**The volume per atom of CaCo2O4 (Cmcm) as a function of biaxial strain in the (001) plane, with a search for a target value**

The question is which biaxial strain in the (001) plane brings the volume per atom of CaCo2O4 (Cmcm) to 8.85 Å³ within 0.01 Å³. I calculate this with LDA in the unnamed plane-wave code. My calculations cover -2.25, -1.5, -0.75 and 0 % and nothing else.

The run at 0 % comes first and gives 9.02 Å³. The last result was too high. Since stretching a crystal usually gives it more volume, the target lies toward -1.5 %, and that run gave 8.87 Å³.

The last step went the right way but not far enough, so I go on to -2.25 %. It gives 8.81 Å³. I could not find a setting within the tolerance. -2.25 % and -1.5 % are adjacent settings whose results bracket 8.85 Å³, yet both miss it. -1.5 % comes closest, at 8.87 Å³. Interpolating linearly between them puts the target at about -1.75 %.